The question here is at which strain along [010] under uniaxial stress the density of TiCoSi (Pnma) reaches 5.67 g/cm³, within 0.01 g/cm³. We answer it with PBE calculations in VASP. The settings we can run are -3, -1.5, 0, +1.5 and +3 %, and those are the only ones available to us.

At 0 %, our first calculation comes out at 5.73 g/cm³.

Here the physics tells us where to go: stretching a crystal usually lowers its density. Our value is too high, so we step to +3 % and get 5.67 g/cm³.

This result is close enough to the target of 5.67 g/cm³, which ends the search.